# Tuning the volume per atom of Ni3Cu3Sn2 (Pmm2) by biaxial strain in the (001) plane

The aim was to find the biaxial strain in the (001) plane at which the volume per atom of Ni3Cu3Sn2 (Pmm2) came to 13.64 Å³, within 0.01 Å³. The runs used PBE in Quantum ESPRESSO. Only a fixed set of settings was available for the simulations: -1, -0.5, 0, +0.5 and +1 %.

The first run, at −1 %, gave 13.60 Å³. With the current value too low, the search drew on a basic fact: stretching a crystal usually gives it more volume. Following it, the next run was made at −0.5 % and gave 13.64 Å³. That settled it. The result lay within the tolerance, and two runs had been enough.